Runs with SevenNet-0 in SevenNet 0.13.0 determine at which biaxial strain in the (001) plane the mean nearest-neighbour distance of CoCu2SiS4 (I-42m) comes to 2.217 Å, within 0.001 Å. Calculations are available only at -0.8, 0, +0.8 and +1.6 %.

The first run, at 0 %, gives 2.214 Å.

The value so far is too low. Since stretching a crystal usually moves its atoms apart, the next setting is +1.6 %, which gives 2.221 Å.

By linear estimate from the last two runs, the target lies at about +0.69 %. The run at +0.8 %, the nearest setting available, gives 2.217 Å.

The result meets the target of 2.217 Å within tolerance, so the search stops here, after three runs.